The target is a volume per atom of 10.604 Å³ ± 0.030 Å³ for Fe2Ni2N (P4/mmm). The required biaxial strain in the (001) plane is found from MACE-MPA-0 runs in MACE 0.3.16. Calculations are available only at -2.4, -1.2, 0, +1.2 and +2.4 %.

A first calculation at -1.2 % yields 10.314 Å³. The current value is too low, and stretching a crystal usually gives it more volume. The search therefore moves to 0 %, with 10.471 Å³. Linear estimation puts the target at about +1.0 %. The nearest setting available is +1.2 %, giving 10.625 Å³. This is within tolerance of the target, and no further runs are needed.

All runs described above are listed below in the order performed.

```
strain (%)  volume per atom (Å³)
-1.2                      10.314
0                         10.471
1.2                       10.625
```